## Looking for the right maximum zone-centre phonon frequency without LO shift among crystals of three elements

Out of 10 crystals of three elements, which one comes to a maximum zone-centre phonon frequency without LO shift of 463.55 cm⁻¹, within 10.00 cm⁻¹? We check the candidates one after another with PET-MAD-S 1.6 in UPET 0.3.1. Previous calculations provide a starting point: the volume per atom of each candidate, shown here.

| candidate | volume per atom (Å³) |
|---|---|
| Li3AgSe2 (R-3m) | 17.66 |
| BiSbSe4 (P-6m2) | 26.75 |
| Si2Sn3Pb3 (P3m1) | 33.45 |
| Al3Ga4N7 (R3m) | 10.98 |
| NaAg4Cl5 (C2/m) | 21.64 |
| CsTlBr2 (P-3m1) | 42.54 |
| LiIn2Pt (Heusler) | 17.49 |
| Hg3Os4Si3 (C2/m) | 17.22 |
| HgPbS2 (R3m) | 30.48 |
| ZrWSi4 (F222) | 14.72 |

Previous results give us a rule of thumb for crystals of three elements. When their volume per atom is larger, their maximum zone-centre phonon frequency without LO shift is mostly lower, and this guides the choice.

Si2Sn3Pb3 goes first, and its maximum zone-centre phonon frequency without LO shift comes out at 424.09 cm⁻¹. Since the value falls short, we look for a smaller volume per atom and choose HgPbS2, with 30.48 Å³. Its result is 272.95 cm⁻¹. So HgPbS2 went the wrong way. The rule of thumb does not always hold, and the volume per atom is only part of the picture. Since the value falls short, we look for a smaller volume per atom and choose NaAg4Cl5, with 21.64 Å³. Its result is 196.31 cm⁻¹. The result for NaAg4Cl5 moved away from the target, against the rule of thumb, so the volume per atom is not all that counts. The search goes on. Since the value falls short, we look for a smaller volume per atom and choose Al3Ga4N7, with 10.98 Å³. Its result is 813.70 cm⁻¹. A straight line through the last two results puts the target at a volume per atom of about 17.03 Å³. Of the crystals left, Hg3Os4Si3 comes closest, at 17.22 Å³, and it gives 463.30 cm⁻¹. That settles it: this crystal is the one we were after.